**Finding the share of In replaced by Al that gives GaInP2 (Cm) the mean nearest-neighbour distance I want**

To find the share of In replaced by Al at which GaInP2 (Cm) has a mean nearest-neighbour distance of 2.3060 Å (within 0.0020 Å), I ran a series of r2SCAN calculations with the unnamed code. The choice is restricted to 0, 33.3, 66.7 and 100 %, since those are the only settings at which runs can be made.

Starting at 100 %, the calculation yields 2.2993 Å.
The first run used the setting at the very end of the range, and its result was too low, so the search continued with the settings on the only side left, beginning with 33.3 %. It gave 2.3266 Å.
With the target bracketed by 33.3 % and 100 %, a run at 66.7 % between them comes out at 2.3115 Å.
No available setting hits the target. The neighbouring settings 66.7 % and 100 % bracket 2.3060 Å, yet both miss it by more than the tolerance, with 66.7 % coming closest at 2.3115 Å. Interpolating linearly between them puts the target at roughly 82 %.